At which pressure does the density of Ga3As2P (P3m1) hit 4.76 g/cm³, within 0.02 g/cm³? We find out by running GFN1-xTB calculations in tblite. The choice is restricted to the settings we can actually run, which are 0, 2, 4 and 6 GPa.

The first run, at 0 GPa, gives 4.59 g/cm³.

So far the result is too low. We know that pressure raises the density, so that points to 2 GPa as the next setting. It gives 4.75 g/cm³. That result is within the tolerance, which wraps up the search after two runs.